### Tuning the surface energy of Si3C (Imm2) through the thickness of a film with (110) faces

The thickness of a film with (110) faces is varied until the surface energy of Si3C (Imm2) lies within 0.001 J/m² of 1.553 J/m². The surface energy is obtained with r2SCAN in GPAW. Only the settings 6.5, 9.7, 12.9 and 16.1 Å are available for calculation.

At 9.7 Å, the first run yields 1.575 J/m².

This value is too high. One run does not show which way to move, so a second run is made at 12.9 Å. It gives 1.553 J/m². This result matches the target of 1.553 J/m² within the tolerance. The search ends here, after two runs.